The task is to find, among 8 crystals of space group Pmm2, one whose Fermi velocity is 2.212 ×10⁵ m/s within 0.060 ×10⁵ m/s. Calculations use LDA in VASP, one crystal at a time. Before these calculations, each structure was relaxed with PBEsol.

Each candidate's mean atomic mass is known beforehand, as listed below.

```
candidate,mean atomic mass (u)
Fe2NiPd,69
ZrMoSnC,79
Fe2NiPt,91
Fe2CoNi,57
TiMoSnC,69
MoGeSnC,75
TaMoSnC,102
MoSnPbC,108
```

Among crystals of space group Pmm2, a higher mean atomic mass has mostly gone with a higher Fermi velocity in earlier results, and the choice follows this.

First: MoSnPbC, with a Fermi velocity of 3.820 ×10⁵ m/s. Above the target. A lower mean atomic mass is tried with MoGeSnC (75 u), which gives 4.494 ×10⁵ m/s. The rule of thumb fails for MoGeSnC, whose result moved off target. Since mean atomic mass is not all that counts, more candidates follow. As the value exceeded the target, Fe2CoNi, whose mean atomic mass is lower at 57 u, was calculated next and gave 2.219 ×10⁵ m/s. With this result the search is complete: this crystal meets 2.212 ×10⁵ m/s.